The lattice parameter a of InBPN (P3m1) as a function of the share of In replaced by Ga

For InBPN (P3m1), we look for the share of In replaced by Ga that brings the lattice parameter a to 3.25 Å, allowing a tolerance of 0.01 Å. Each run is an r2SCAN calculation in the unnamed plane-wave code. Calculations can be run only at the settings 0, 33.3, 66.7 and 100 %.

The first run, at 0 %, gives 3.36 Å.

Too high at the first, end-of-range setting. That leaves settings on one side only. The next, 66.7 %, gives 3.25 Å.

The result is within the tolerance of the target value, so no further runs are needed. In total the search took two runs.